## Search for a target elastic constant C44 among crystals that contain lithium

This section searches 8 crystals that contain lithium for an elastic constant C44 of 18.5 GPa, with a tolerance of 1.0 GPa. The elastic constant C44 of each candidate is computed in turn with GPAW at the WC level. The table below lists the mean nearest-neighbour distance of each candidate, taken from earlier calculations.

```
candidate	structure	mean nearest-neighbour distance (Å)
LiHg	CsCl type	2.85
LiI	rock salt	2.96
LiZn	CsCl type	2.64
LiBr	rock salt	2.72
LiAu	CsCl type	2.67
LiSc2Co	Heusler	2.75
LiMg	CsCl type	2.97
LiPb	CsCl type	3.05
```

For crystals that contain lithium, earlier results indicate that the elastic constant C44 is mostly lower when the mean nearest-neighbour distance is larger. This rule guided the next choice.

1. LiMg is calculated first. Its elastic constant C44 is 28.8 GPa.
2. The value exceeds the target. Next is LiPb, whose mean nearest-neighbour distance is larger, at 3.05 Å. The result is 17.5 GPa.

With this result the search is complete: this crystal is the one required.